### The pressure that gives Al8C3N4 (R-3m) a chosen lattice parameter a

The target is a lattice parameter a of 3.201 Å for Al8C3N4 (R-3m), within 0.003 Å. The setting to vary is pressure. Each run uses PBEsol in Quantum ESPRESSO. The settings at which a calculation may be performed are restricted to 0, 2.5, 5 and 10 GPa.

The first result is 3.162 Å. It comes from the run at 10 GPa. So far the result was too low. It is known that pressure usually shortens the lattice parameters. That pointed to 5 GPa as the next setting. The run gave 3.188 Å. Draw a straight line through the last two results. It meets the target near 2.5 GPa. The closest setting is 2.5 GPa, which gives 3.201 Å. This is within the tolerance. The search ends here.